Here the task is to find the pressure that brings the volume per atom of NiSb (NiAs type) to 15.06 Å³, with a tolerance of 0.07 Å³. The runs are done with LDA in SIESTA. For this question I work with the settings 0, 5, 10, 15 and 20 GPa only, because those are the ones at which a run can be done.

My first calculation is at 15 GPa. It gives 15.20 Å³.

So far the result is too high, and I know that pressure lowers the volume per atom. That points me to 20 GPa. It gives 14.87 Å³. The search stops here without success. The results for 15 GPa and 20 GPa enclose 15.06 Å³, but both fall outside the tolerance. Of the two, 15 GPa comes closest with 15.20 Å³. A linear estimate between them gives about 17.1 GPa.